Finding the biaxial strain in the (10-10) plane that gives Ga5SbAs4 (R3m) a target density

Here I determine, with GFN1-xTB calculations in tblite, the biaxial strain in the (10-10) plane at which Ga5SbAs4 (R3m) has a density of 5.256 g/cm³ within 0.010 g/cm³. My calculations cover -3, -2, -1 and 0 % and nothing else.

The run at 0 % comes first and gives 5.102 g/cm³.
The value so far is too low. Since stretching a crystal usually lowers its density, I moved to −2 %, which gave 5.227 g/cm³.
Still short of the target, though on the right track, I continue to −3 % and obtain 5.290 g/cm³.
None of the available settings gives a result within the tolerance. The target of 5.256 g/cm³ sits between the values for −3 % and −2 %, which are neighbours. Of the two, −2 % is closer, at 5.227 g/cm³. Drawing a straight line between them, I estimate the target at about −2.5 %.